We want to know the pressure for which the volume per atom of SiGeSn2 (P3m1) comes to 28.0 Å³ within 0.1 Å³. Calculations with PBE, carried out in GPAW 26.7.0, will tell us. The set of possible settings is fixed: runs can be made at 0, 1.5, 3 and 4.5 GPa, but not at any other value.

A first run at 0 GPa gives a value of 28.8 Å³. Our current result is too high, and we know that pressure lowers the volume per atom. This tells us which side of the range to search, and the next run, with 1.5 GPa, gives 28.0 Å³. This lies within the tolerance of the target, so the search ends here.